Matching a set maximum gap near the Fermi level within a group of barium-doped crystals that contain oxygen

We search 10 barium-doped crystals that contain oxygen for a maximum gap near the Fermi level of 2.143 eV, within 0.060 eV. Each candidate needs its own calculation. These use PBEsol in the unnamed code. The change in volume per atom of each candidate was calculated earlier. The next table gives these values.

| candidate | crystal structure | defect | change in volume (%) |
|---|---|---|---|
| La2O3 | Ia-3 | Ba-doped, cell of 40 atoms | 1.06 |
| Sr2ScBiO6 | R-3 | Ba-doped, cell of 40 atoms | 0.80 |
| K2Ge2Pb2O7 | P-3 | Ba-doped, cell of 39 atoms | -1.87 |
| SrSiO3 | cubic perovskite | Ba-doped, cell of 40 atoms | 1.34 |
| KPd2O3 | R-3m | Ba-doped, cell of 48 atoms | 0.43 |
| HfSiO4 | I4_1/amd | Ba-doped, cell of 48 atoms | 4.13 |
| MgO2 | Pa-3 | Ba-doped, cell of 48 atoms | 4.75 |
| NaLiAl2O4 | C2/m | Ba-doped, cell of 32 atoms | 16.55 |
| LaTaO4 | Cmc2_1 | Ba-doped, cell of 24 atoms | 1.46 |
| SrMoO4 | I4_1/a | Ba-doped, cell of 48 atoms | 1.73 |

We know something about barium-doped crystals that contain oxygen from earlier results. Their change in volume per atom and maximum gap near the Fermi level mostly rise together. So a candidate with a larger change in volume per atom likely has a larger maximum gap near the Fermi level.

The first candidate is Ba-doped KPd2O3. Its maximum gap near the Fermi level comes out as 0.307 eV.

The result is below the target. The next candidate should have a larger change in volume per atom. We take Ba-doped MgO2, whose change in volume per atom is 4.75 %. It gives 3.363 eV.

Draw a straight line through the last two points. It meets the target at a change in volume per atom of about 3.03 %. We take Ba-doped HfSiO4, with 4.13 %, which gives 4.810 eV.

Here the rule of thumb does not hold. The result for Ba-doped HfSiO4 went the wrong way. The change in volume per atom is not the only thing that counts. We try further candidates. We are above the target. Next is Ba-doped Sr2ScBiO6, with a smaller change in volume per atom of 0.80 %. Its result is 2.140 eV.

This is the crystal we were looking for. The search stops here.